For LiCuS (half-Heusler), the pressure required for a density of 4.27 g/cm³ within 0.03 g/cm³ is located by successive PBEsol+U runs in the unnamed code. Calculations are available only at the following settings: 0, 4, 8 and 12 GPa.

At 12 GPa, the initial calculation yields 4.59 g/cm³. The current value is too high. Since pressure raises the density, the next run uses 8 GPa and gives 4.44 g/cm³. A straight line through the last two runs reaches the target at about 3.5 GPa. The nearest available setting, 4 GPa, gives 4.26 g/cm³. With this result inside the tolerance, the search concludes after three runs.